Among 11 crystals of two elements, the search looks for one with a minimum direct gap of 3.88 eV, within 0.10 eV. Each candidate is calculated separately with HSEsol in the unnamed plane-wave code. Before these calculations, all structures had been relaxed with rVV10. For all candidates, the mean atomic mass is known beforehand:

\begin{tabular}{lrr}
\hline
candidate & structure & mean atomic mass (u) \\
\hline
BN & P6\_3/mmc & 12.4 \\
WSe2 & R3m & 113.9 \\
SnS2 & CdI2 type & 60.9 \\
WS2 & R3m & 82.7 \\
WO2 & R3m & 71.9 \\
CrCl3 & R-3 & 39.6 \\
ScCl3 & R-3 & 37.8 \\
GeCl2 & CdI2 type & 47.8 \\
WTe2 & R3m & 146.3 \\
FeCl3 & R-3 & 40.5 \\
BP & P6\_3/mmc & 20.9 \\
\hline
\end{tabular}

Earlier results for crystals of two elements show that those with a higher mean atomic mass mostly have a smaller minimum direct gap. The search uses this to choose the next candidate.

1. For BN, the first candidate, the result is 4.81 eV.
2. The result is too high, so the next candidate has a higher mean atomic mass: ScCl3, with 37.8 u. It gives 5.23 eV.
3. Contrary to the rule of thumb, ScCl3 lies further from the target, which shows that mean atomic mass alone does not decide. The search goes on. Since the value is above the target, a crystal with a higher mean atomic mass is chosen next. This is WO2, at 71.9 u, and it gives 2.17 eV.
4. A straight line through the last two results puts the target at a mean atomic mass of about 52.8 u. Of the remaining candidates, GeCl2 comes nearest, at 47.8 u, and gives 3.44 eV.
5. Drawing a straight line through the last two results places the target near a mean atomic mass of 39.5 u. Next is CrCl3 (39.6 u), which gives 3.91 eV.

This crystal meets the target of 3.88 eV, found after five runs.